We sought the biaxial strain in the (0001) plane at which the density of Nb6C5N (P-31m) reached 8.225 g/cm³ to within 0.009 g/cm³, using PET-OMAD-S calculations in UPET 0.3.1. Only the settings -1.5, -1, -0.5 and 0 % were accessible to the calculations.

Starting at 0 %, we obtained 8.053 g/cm³. So far the value had been too low. As stretching a crystal usually lowers its density, the search continued at -0.5 %, where the result was 8.113 g/cm³. Following a straight line through the previous two runs to about -1.43 %, we ran at the nearest setting, -1.5 %, and obtained 8.231 g/cm³. The value was within the tolerance, which ended the search.